**The lattice parameter a of NbC (rock salt) as a function of pressure**

For NbC (rock salt), we seek the pressure that brings the lattice parameter a to 4.4300 Å, allowing a deviation of 0.0010 Å. The values come from GPAW calculations with PBEsol. Calculations are available at 0, 1.5, 3 and 4.5 GPa and at no other settings.

We begin at 0 GPa, where the calculation yields 4.4429 Å.

It is known that pressure usually shortens the lattice parameters. Given a value that is too high, the search turns to 3 GPa, where the result is 4.4295 Å.

That is close enough to the target of 4.4300 Å, so no further run is needed.